### Matching a desired mean nearest-neighbour distance within crystals that contain iron

From a pool of 12 crystals that contain iron, one candidate at a time is calculated with PBEsol in VASP 6.6.1, with the goal of finding a mean nearest-neighbour distance of 2.5094 Å to within 0.0300 Å. The candidates and their known values of the mean atomic mass are given in the following table.

```
candidate    structure  mean atomic mass (u)
FeNi2Pt2          Imm2                 112.7
PrFeNi4          P-6m2                  71.9
AlFe3            Fm-3m                  48.6
NbMnFe4         P6_3mc                  61.9
MnFe2Ni7Pd2       Pmm2                  65.9
MnFe2O4         spinel                  32.9
TbLuFe4          F-43m                  92.9
Ti2MnFeO6           R3                  30.3
TlFe3Te3        P6_3/m                 107.8
FeAg2SnS4         Fmm2                  64.8
FeRu            P4/nmm                  78.5
FeCoPt2        Heusler                 126.2
```

Previous results for crystals that contain iron reveal a positive correlation: those with a higher mean atomic mass mostly exhibit a larger mean nearest-neighbour distance. This informs the order of evaluation.

For the first candidate, PrFeNi4, the calculated mean nearest-neighbour distance is 2.4723 Å.

As this falls short of the target, a crystal with a higher mean atomic mass is chosen next: FeRu, with 78.5 u, which gives 2.4936 Å.

This crystal therefore meets the criterion of 2.5094 Å, and the search concludes after two runs.